Search among 10 crystals of space group P4mm for a volume per atom of 24.38 Å³ (tolerance 0.60 Å³). Each candidate run separately, LDA in CP2K. Known mean atomic mass for all candidates:

```json
[
  {"candidate": "CaCdSnO3", "mean atomic mass (u)": 53.20},
  {"candidate": "MgSnO2", "mean atomic mass (u)": 43.75},
  {"candidate": "CoPO3", "mean atomic mass (u)": 27.58},
  {"candidate": "CoBiO3", "mean atomic mass (u)": 63.18},
  {"candidate": "Rb2Ca2SbAs", "mean atomic mass (u)": 74.63},
  {"candidate": "Cd3SnTeSe3", "mean atomic mass (u)": 102.56},
  {"candidate": "CoAsO3", "mean atomic mass (u)": 36.37},
  {"candidate": "Mg2In3As3", "mean atomic mass (u)": 77.23},
  {"candidate": "CuSbBr2F2", "mean atomic mass (u)": 63.85},
  {"candidate": "CoSbO3", "mean atomic mass (u)": 45.74}
]
```

For crystals of space group P4mm, earlier results give a trend: where the mean atomic mass is higher, the volume per atom is mostly larger. The choice of candidates follows this.

1. Start with CoSbO3: 10.69 Å³.
2. Below target, so higher mean atomic mass next: Mg2In3As3, mean atomic mass 77.23 u, gives 21.39 Å³.
3. This is too low, so the next candidate has a higher mean atomic mass: Cd3SnTeSe3, with 102.56 u. It gives 24.02 Å³.

Accepted as the crystal looked for. Total: three runs.